The strain along [001] under uniaxial stress at which LiF (rock salt) reaches a given minimum direct gap

To find the strain along [001] under uniaxial stress at which LiF (rock salt) has a minimum direct gap of 13.270 eV (within 0.004 eV), calculations were run with G0W0@PBE using ABINIT. Before these calculations, all structures were relaxed with a different method, PBE. The data set contains runs for -1, -0.5, 0, +0.5 and +1 %, and for no other settings.

A first run is made at +1 %. It gives 13.235 eV. The search started at one end of the available settings. That first value is too low, so the remaining candidates all lie on one side, and +0.5 % comes next. Its result is 13.268 eV. That lies close enough to the target of 13.270 eV, so no further runs are needed.